The question for Te3SeO12 (P4/m) is at which pressure its volume per atom reaches 11.693 Å³, within 0.040 Å³. We answer it with PBEsol calculations in the unnamed code. We can run the calculation at 0, 2.5, 5 and 10 GPa, but not at settings between these values.

At 0 GPa, the starting point, the result is 12.432 Å³. Our current value was too high. Physics helps here: pressure lowers the volume per atom. That fixes the side of the next setting, 2.5 GPa, and the run there gave 12.222 Å³. Drawing a straight line through the last two results puts the target at roughly 8.8 GPa. The next run was therefore at 10 GPa, the nearest available setting, and gives 11.693 Å³. This result is inside the tolerance, so the search is complete.